Which of 11 crystals that contain arsenic has a minimum direct gap of 0.50 eV, within 0.08 eV? The minimum direct gap is calculated with optB88-vdW in SIESTA, one candidate at a time. Before these calculations, the structures were relaxed with a different method, PBE. The table below gives the known mean atomic mass of every candidate.

```
candidate  structure  mean atomic mass (u)
Ga2BAsN4          Pm                    35
Ba3BAsO3    P6_3/mmc                    68
AlGaInAs3       Imm2                    73
Sr3BAsO3    P6_3/mmc                    50
K4ZnBiAs         R3m                    72
BaGa2As2      P2_1/c                    85
Ca3BAsO3    P6_3/mmc                    32
SrZn2As2       P-3m1                    74
Al5GaAs6        P31m                    55
Sc2AsPO8       I-4m2                    27
AlGa2As3        Imm2                    65
```

Among crystals that contain arsenic, previous calculations indicate that a higher mean atomic mass usually goes with a smaller minimum direct gap. This trend informs which candidate to examine next. The first candidate is SrZn2As2, whose minimum direct gap comes out as 0.34 eV. Since the value is too low, the next candidate should have a lower mean atomic mass. K4ZnBiAs, with 72 u, gives 0.47 eV. This crystal fulfils the requirement, and no further candidates need to be examined.